Let us find, among 9 crystals of three elements, one whose minimum direct gap is 4.33 eV within 0.20 eV. We calculate the candidates one by one with r2SCAN0 in the unnamed code. The structures used here were relaxed beforehand with PBEsol. To guide the choice, we use the mean atomic mass, which is known for all candidates:

```
candidate,structure,mean atomic mass (u)
ScPO4,I-4,23.3
Sc2Zr2O7,Fd-3m,34.9
ZrHf3O8,P-4m2,62.9
BPO4,I-4,17.6
InAlN2,Cm,42.5
LaSO,Cmce,62.3
Hf2TiO6,Immm,55.6
GaInN2,Cm,53.1
Ga3In2As5,R3m,81.3
```

Among crystals of three elements, a higher mean atomic mass has mostly gone with a smaller minimum direct gap in earlier results, which tells us where to look.

Our first calculation is for BPO4, and it gives a minimum direct gap of 10.77 eV. Too high a result points to a higher mean atomic mass, and LaSO, at 62.3 u, is calculated next, yielding 4.11 eV. Being below the target, the result points to a lower mean atomic mass. For Hf2TiO6 (mean atomic mass 55.6 u), the calculation gave 4.31 eV. This crystal meets the target, and we have found it after three runs.